At what share of P replaced by As does the volume per atom of InP (zinc blende) come to 28.30 Å³, within 0.10 Å³? This is answered by calculations with PBEsol, carried out in VASP 6.6.1. The settings covered by the runs are 0, 25, 50, 75 and 100 %. No other settings can be checked with this data.

The first setting tried is 0 %, and the result is 25.40 Å³. The first run used a setting at one end of the available range, and its value came out too low. Only settings on one side of it remain, so the next run uses 25 %. It gives 26.07 Å³. Since the last step did not go far enough, 50 % is tried next, and it gives 26.77 Å³. That moved toward the target without reaching it. Going further, to 100 %, gives 28.27 Å³. Since this falls within the tolerance, the search is complete.